The strain along [010] under uniaxial stress required for the uniaxial stress of Pd3P (Pnma) to reach -2.12 GPa, within a tolerance of 0.20 GPa, is located by a series of PBEsol runs in VASP. The accessible settings were limited to -1.6, -0.8, +0.8 and +1.6 %, and no intermediate values were considered.

The search is started at +1.6 %, where 2.03 GPa is obtained.

Because more stretching needs more tensile stress and the current value was too high, -0.8 % was chosen for the next run, giving -1.02 GPa.

Linear estimation based on the last two runs gives a setting of about -1.67 %. The run at -1.6 %, the closest available, results in -2.05 GPa.

This result is within the tolerance, so the search was concluded.